## Screening crystals of space group P-6m2 for a target density of states near the Fermi level

This memo tracks a search over 12 crystals of space group P-6m2. Target density of states near the Fermi level: 1.03 states/eV per atom, within 0.02 states/eV per atom. Runs use PBE+D3(BJ) in the unnamed code, one crystal at a time.

Earlier runs already give the mean nearest-neighbour distance for all candidates. See the table.

```
candidate  mean nearest-neighbour distance (Å)
ReMoP2Cl2                                 2.50
TiReS4                                    2.40
TaMoBr2N2                                 2.37
TiNbS4                                    2.45
VMoS4                                     2.37
NbMoSe2S2                                 2.50
ReWSe4                                    2.53
ReSeS                                     2.47
TaReTe2S2                                 2.60
ReWS4                                     2.40
TiReTe2S2                                 2.58
LiNbNCl                                   2.24
```

For crystals of space group P-6m2, earlier results show a trend: those with a larger mean nearest-neighbour distance mostly have a higher density of states near the Fermi level. The search uses this. The first run is on TiReS4. It gives 0.62 states/eV per atom. Too low. Next is a crystal with a larger mean nearest-neighbour distance: TaReTe2S2, at 2.60 Å. It gives 1.04 states/eV per atom. Result accepted: TaReTe2S2, with 1.04 states/eV per atom. Total: two runs.